For 10 crystals of space group I4/mmm, the question is which one has a volume per atom of 17.82 Å³, give or take 0.50 Å³. The volume per atom of each candidate is calculated in turn with PBE+D4 in VASP. For each candidate, the table gives the mean atomic mass, which is known beforehand.

```
candidate,mean atomic mass (u)
Mg,24
Ba4Sb2N,115
Sb,122
In,115
SiO2,20
Sn,119
YNi2P2,54
MoSi2,51
Lu2BiN2,117
Cu,64
```

Earlier results for crystals of space group I4/mmm show that those with a higher mean atomic mass mostly have a larger volume per atom. This guides the choice of candidates.

A first calculation for Mg yields a volume per atom of 22.26 Å³. Since the value is above the target, a candidate with a lower mean atomic mass is chosen: SiO2, at 20 u. Its result is 17.78 Å³. The search ends here, since this crystal meets the target of 17.82 Å³.